**Screening crystals of space group C2/m that contain nitrogen for a chosen density**

Our goal is to find, among 8 crystals of space group C2/m that contain nitrogen, a crystal with a density of 5.7 g/cm³, to within 0.1 g/cm³. The density is calculated with MACE-MPA-0+D3(BJ) in MACE 0.3.16, one candidate at a time.

Here is the mean atomic mass of each candidate, known before the search starts.

| candidate | mean atomic mass (u) |
|---|---|
| TaNO | 70.32 |
| Y2Sc3N5 | 38.27 |
| Y2Sc9GaN12 | 34.18 |
| SnH4N2F2 | 20.97 |
| Y2InN3 | 55.78 |
| YSc9Ga2N12 | 33.38 |
| Mg2N2O7 | 17.15 |
| Sc4InN5 | 36.47 |

For crystals of space group C2/m that contain nitrogen, earlier results suggest that a higher mean atomic mass mostly goes with a higher density. That tells us which candidate to try.

1. The first candidate is SnH4N2F2, which gives 3.6 g/cm³.
2. This is below the target. The next crystal is Y2Sc3N5, whose mean atomic mass of 38.27 u is higher. It gives 5.0 g/cm³.
3. As the result falls short of the target, Y2InN3, with a higher mean atomic mass of 55.78 u, is calculated next and gives 6.7 g/cm³.

Here is where the search stops. The rule that guided us, together with everything computed so far, puts the mean atomic mass we need somewhere between 38.27 u and 55.78 u, and none of the remaining candidates lies in that range. The nearest result came from Y2Sc3N5, with 5.0 g/cm³, compared with the target of 5.7 g/cm³.